Setting the minimum direct gap of GaAlP2 (P-4m2) by pressure

At which pressure does the minimum direct gap of GaAlP2 (P-4m2) reach 1.90 eV, within 0.01 eV? Calculations with r2SCAN in VASP 6.6.1 are used to find out. Runs can be done only at 0, 1.5, 3 and 4.5 GPa, and at no other settings.

The search opens with a run at 0 GPa. The result is 1.98 eV. Run one used an extreme setting, and its value was too high. That leaves settings on one side only, and 1.5 GPa comes next, giving 1.96 eV. The last step went the right way but not far enough, so the next run goes further, to 3 GPa. It gives 1.93 eV. A straight line through the last two runs reaches the target at about 4.5 GPa. The nearest available setting is 4.5 GPa, which gives 1.90 eV. That is within tolerance of the target, so the search stops here after four runs.